The question is which of 14 crystals of space group R-3m that contain nitrogen has a mean nearest-neighbour distance within 0.01 Å of 2.25 Å. PW91 calculations in SIESTA 5.4.2 are done for one candidate at a time.

The table lists the mean atomic mass of the candidates, which is already available.

<table>
<tr><th>candidate</th><th>mean atomic mass (u)</th></tr>
<tr><td>YAlN2</td><td>35.98</td></tr>
<tr><td>Zr2CN</td><td>52.12</td></tr>
<tr><td>Y2Al3In3N8</td><td>44.70</td></tr>
<tr><td>ZrMoN2</td><td>53.80</td></tr>
<tr><td>YGaN2</td><td>46.66</td></tr>
<tr><td>YAl3N4</td><td>28.23</td></tr>
<tr><td>ZrHfN2</td><td>74.43</td></tr>
<tr><td>Y2Al5InN8</td><td>33.72</td></tr>
<tr><td>ScGaN2</td><td>35.67</td></tr>
<tr><td>YAlIn2N4</td><td>50.19</td></tr>
<tr><td>YIn3N4</td><td>61.17</td></tr>
<tr><td>In2TeN</td><td>92.81</td></tr>
<tr><td>NbMoN2</td><td>54.22</td></tr>
<tr><td>ZrNbN2</td><td>53.04</td></tr>
</table>

Earlier results for crystals of space group R-3m that contain nitrogen show that those with a higher mean atomic mass mostly have a larger mean nearest-neighbour distance. This was used to guide the choice.

1. For the first candidate, YGaN2, the result is 2.29 Å.
2. Since the value is too high, the next candidate should have a lower mean atomic mass. YAlN2 (35.98 u) is chosen and gives 2.23 Å.
3. The value is under the target. Next is Y2Al3In3N8, whose mean atomic mass is higher, at 44.70 u. The result is 2.24 Å.

The search ends here, as this crystal fits the target. In total, three runs were made.